Target volume per atom for BaAg2As2 (I4/mmm): a search over strain along [100] under uniaxial stress

The question addressed is which strain along [100] under uniaxial stress gives BaAg2As2 (I4/mmm) a volume per atom of 22.65 Å³ to within 0.02 Å³. The answer comes from a series of PBEsol calculations in GPAW. No runs can be made between the listed settings, which are 0, +1.5, +3 and +4.5 %.

The initial run is made at +4.5 % and returns 23.05 Å³. The value obtained so far is too high. Because stretching a crystal usually gives it more volume, the search moves to +3 %, which gives 22.92 Å³. Drawing a straight line through the two most recent results puts the target near -0.1 %, so the next run uses the closest available setting, 0 %, and obtains 22.65 Å³. The value is close enough to the target, and the workflow ends the search at this point.

The following table gathers the runs from the preceding steps, kept in the order in which they were made.

| strain (%) | volume per atom (Å³) |
|---|---|
| 4.5 | 23.05 |
| 3 | 22.92 |
| 0 | 22.65 |